### Search over share of Al replaced by In for the target formation energy of Zn2Al3GaO8 (R-3m)

This search looks for the share of Al replaced by In at which the formation energy of Zn2Al3GaO8 (R-3m) comes to -2.091 eV/atom, within 0.040 eV/atom, using PBE in Quantum ESPRESSO 7.5. Only the settings 0, 33.3, 66.7 and 100 % are available for runs.

At 0 %, the first calculation yields -2.375 eV/atom. An extreme setting gives the first value, and that value is too low. The search therefore continues on the one remaining side with 33.3 %, which returns -2.068 eV/atom. This value falls within the tolerance, and the search concludes. By interpolation, the runs give about 30.8 % as the setting for exactly -2.091 eV/atom.